Among 12 crystals that contain oxygen, the one with a band gap of 0.914 eV, within 0.200 eV, is sought. The band gap is calculated for one candidate at a time with PBE+D3 in SIESTA. The candidates are listed below together with their mean nearest-neighbour distance, taken from earlier calculations.

```
candidate  structure  mean nearest-neighbour distance (Å)
LiAgO         I4/mmm                                1.981
Mg2SiO4       spinel                                1.799
AlHO2         Pmn2_1                                1.363
Si2SnS5O          P1                                2.026
Ag3PO3           R3c                                1.941
ZnO        rock salt                                2.145
Pb2O3           Cmcm                                2.293
LiBiO3          R-3c                                1.959
InCuO2      P6_3/mmc                                1.942
MgZnSiO4        Imma                                1.800
Li2CdSiO4     C222_1                                1.801
Si2GeSnO8       Cmmm                                1.843
```

The choice of the next candidate was guided by earlier results for crystals that contain oxygen, according to which the band gap mostly falls as the mean nearest-neighbour distance rises. A first calculation is performed for Ag3PO3 and yields a band gap of 1.311 eV. This result is too high, so a crystal with a larger mean nearest-neighbour distance is taken next: LiAgO, with a mean nearest-neighbour distance of 1.981 Å. It gives 1.135 eV. As the value exceeds the target, a candidate with a larger mean nearest-neighbour distance is chosen, namely Si2SnS5O (2.026 Å), which yields 1.463 eV. The rule of thumb is not followed by Si2SnS5O, whose result moved away from the target. Factors other than the mean nearest-neighbour distance therefore play a role, and the search is continued. Since the value is too high, the search moves to a larger mean nearest-neighbour distance. For ZnO, with 2.145 Å, 0.998 eV is obtained. This is within the tolerance of the target, 0.914 eV, and this crystal is therefore identified as the one sought. The search ended after four runs.